Matching a set minimum direct gap within a group of crystals that contain aluminium

Search over 14 crystals that contain aluminium for a minimum direct gap of 2.279 eV within 0.100 eV. Method: r2SCAN in VASP, one candidate per run.

From earlier calculations, the candidates have the following volumes per atom.

```
candidate  structure  volume per atom (Å³)
KAlC2O6          R-3                11.371
Al2SbP           R3m                24.753
AlSiP           P3m1                20.469
Al4SeC2S         I-4                15.790
Al5GaAs6        P3m1                22.855
AlIn2AsP2       Imm2                24.643
YScAl2O6      P2_1/c                11.474
TaAlPb2O6       Pmm2                12.253
Al4SbAs2P       Pmm2                23.724
Al2B3P2N3         Cm                10.098
AlCdS2Cl        P2/m                22.910
TaNbAl2O8         Cm                11.760
ZrAl2PbO6      I-42m                10.347
Al2InN3        I-4m2                11.965
```

For crystals that contain aluminium, earlier results link a larger volume per atom mostly to a smaller minimum direct gap. The next candidate is picked accordingly. First: AlIn2AsP2, giving 1.515 eV. Below the target, so a smaller volume per atom is needed: AlSiP, at 20.469 Å³, gives 2.325 eV. This is the crystal sought. The search took two runs.